Here the goal is a mean nearest-neighbour distance of 3.42 Å for K2Te (antifluorite), within 0.01 Å, and the setting to vary is shear strain between [001] and [110]. All runs use LDA in VASP 6.6.1. As for the grid, it covers 0, +2.25, +4.5 and +6.75 % and nothing in between, since no other settings could be run.

At 0 %, the first calculation comes out at 3.44 Å. With the first run at the end of the range already too high, the search could only move one way. Running +4.5 % gave 3.40 Å.

A straight line through the last two runs reaches the target at about +2.2 %. The nearest available setting is +2.25 %, which gives 3.42 Å. Close enough: the result is within tolerance, and three runs were needed in total.